A search over point defects in crystals that contain selenium for a chosen value of change in volume per atom

Among 13 point defects in crystals that contain selenium, we look for one with a change in volume per atom of -6.663 %, within 0.300 %. The change in volume per atom is calculated with r2SCAN+rVV10 in VASP for one candidate after another. The distance to the site's neighbours of each candidate is known from earlier calculations and is listed below.

```
candidate   crystal structure                                         defect  mean distance to neighbours (Å)
Mo2TeSe2S                P3m1                                       12.5% Cl                            2.538
Ge2SeS                 Pmn2_1                                       12.5% Cl                            2.740
NbMo3Se8                 Pmm2                     Te-doped, cell of 24 atoms                            2.711
TiMoSeS3                 P3m1                     In-doped, cell of 24 atoms                            2.576
TaW3Te4Se4               P3m1                     Sb-doped, cell of 36 atoms                            2.760
Ge4Se3S                    Pm                                       12.5% Ga                            2.504
MoTeSe                 P6_3mc                                         25% Sb                            2.861
NbMoSe3S                 P3m1                     In-doped, cell of 36 atoms                            2.753
TaSe2               CdI2 type  25% P, −3% biaxial strain in the (0001) plane                            2.449
W2Te2SeS                 P3m1                     Br-doped, cell of 24 atoms                            2.657
GeSe                     Pnma                                         25% Pt                            2.445
W3MoTe4Se4                 Pm                     Sb-doped, cell of 24 atoms                            2.939
GeSb2Te3Se                 Pm                      P-doped, cell of 28 atoms                            2.483
```

To choose the next candidate, we use a trend seen in earlier results for point defects in crystals that contain selenium: where the distance to the site's neighbours is larger, the change in volume per atom is mostly larger as well.

1. The search opens with In-doped NbMoSe3S. Its change in volume per atom is 2.304 %.
2. Too high, then, and so the next candidate should have a smaller distance to the site's neighbours. We take GeSe with 25% Pt (2.445 Å) and find -6.682 %.

The search is finished, since this crystal comes close enough to -6.663 %. It took two runs.